Using HSEsol in the unnamed code, we look for the pressure at which SrBiSbO6 (P312) reaches a minimum direct gap of 3.687 eV, allowing a deviation of 0.020 eV. These calculations start from structures relaxed with PBEsol, not with the method used for the properties themselves. Runs exist for 0, 5, 10, 15 and 20 GPa and for no other settings, so the question has to be answered on this grid.

The search begins at 0 GPa, where the value is 3.304 eV. Since the first run, made at the end of the range, gave a value that was too low, every setting that could raise it lies on the same side. We take 10 GPa next and find 3.608 eV. The last step went the right way but not far enough, so the next run is at 15 GPa, further on. It gives 3.701 eV. This is within the tolerance of the target, so the search ends here.